We look for a volume per atom of 18.3 Å³, within 0.6 Å³, among 12 crystals of two elements. Each candidate gets its own PBE calculation in VASP. The table lists the mean atomic mass of each candidate, which is already known:

```
candidate         mean atomic mass (u)
CaH4 (Pm-3m)                         9
TiB4 (Cmmm)                         18
Sc3Cu (I4/mmm)                      50
Bi6Te (Fm-3m)                      197
TaF4 (F-43m)                        51
CoH3 (P6_3/mcm)                     15
BiP (rock salt)                    120
InAu2 (fluorite)                   170
SiS4 (Pm-3m)                        31
CaB6 (Pm-3m)                        15
CaS3 (Pmmm)                         34
Si2Ge (I4_1/amd)                    43
```

For crystals of two elements, mean atomic mass and volume per atom mostly rise together in earlier results. A higher mean atomic mass thus points to a larger volume per atom. This rule is limited to crystals of two elements.

The search begins with CaH4. The result is 14.6 Å³. Since the result is too low, the next choice is Si2Ge, with a higher mean atomic mass of 43 u. The calculation gives 21.4 Å³. A straight line through the two latest results hits the target at a mean atomic mass of roughly 28 u. The best match left is SiS4 with 31 u. Its value is 18.0 Å³. Its result meets the target of 18.3 Å³. This crystal is the answer.